Calculations (PBEsol, the unnamed code) are used to find at which biaxial strain in the (10-10) plane the density of Ta2CS (R-3m) equals 12.683 g/cm³, to within 0.030 g/cm³. No settings other than -3.6, -2.4, -1.2 and 0 % can be run.

Run 1, at -3.6 %: 13.049 g/cm³. Because stretching a crystal usually lowers its density, and the value obtained so far is too high, the search was moved to -2.4 %. This run gave 12.875 g/cm³. The last two runs, joined by a straight line, put the target near -1.1 %. At -1.2 %, the nearest available setting, 12.696 g/cm³ is obtained. The result lies within the tolerance of the target, so the search was ended after three runs.